The task in this entry is to find, among 14 crystals of space group Pm, one whose formation energy is -0.322 eV/atom within 0.040 eV/atom. Each candidate is calculated separately with PBE+D3(BJ) in VASP. Each candidate's mean atomic mass is given below. These values are known before the search starts.

| candidate | mean atomic mass (u) |
|---|---|
| ZrSnSe2S2 | 72 |
| NbW3Te4Se3S | 119 |
| Sn4TeSeS6 | 73 |
| ZrTiSe2S2 | 60 |
| ReW3Se6S2 | 106 |
| LiInBiSb7Te14 | 124 |
| ReWTeSeS2 | 107 |
| Zr3VSe6S2 | 72 |
| PtSnSeS3 | 81 |
| VWMo2Se8 | 88 |
| Ti4Te3SeS4 | 65 |
| Sn4Te5SeS2 | 105 |
| Nb2Mo2Te3Se2S3 | 85 |
| Nb2Re2TeSe7 | 103 |

The choice is guided by a trend seen earlier for crystals of space group Pm. Where the mean atomic mass is higher, the formation energy is mostly higher as well.

For Zr3VSe6S2, the first candidate, the result is -1.204 eV/atom.

Too low. I therefore pick LiInBiSb7Te14, whose mean atomic mass is higher at 124 u, and obtain -0.207 eV/atom.

From the last two results, a straight line points to a mean atomic mass of about 118 u. I take NbW3Te4Se3S, whose mean atomic mass of 119 u is the closest remaining, and get -0.402 eV/atom.

After three runs, I have not found a suitable crystal. The results and the search rule place the mean atomic mass of the wanted crystal between 119 u and 124 u, and no candidate left untried lies in that interval. The nearest value I obtained was -0.402 eV/atom, for NbW3Te4Se3S.